The task is to find the strain along [001] under uniaxial stress at which ZrTi5CrN7 (I4mm) has a density of 6.00 g/cm³, within 0.01 g/cm³, using PBEsol calculations in the unnamed code. The search is confined to -3, -2, -1 and 0 %, as these are the only settings at which runs can be made.

A first calculation is made at -1 %. It returns 5.96 g/cm³.

It is well established that stretching a crystal usually lowers its density. Given that the current value is too low, -3 % is the natural next choice, and it yields 6.03 g/cm³.

The last two points, joined by a straight line, suggest about -2.1 %. Taking the nearest setting, -2 %, the result is 6.00 g/cm³.

Close enough: the search is complete.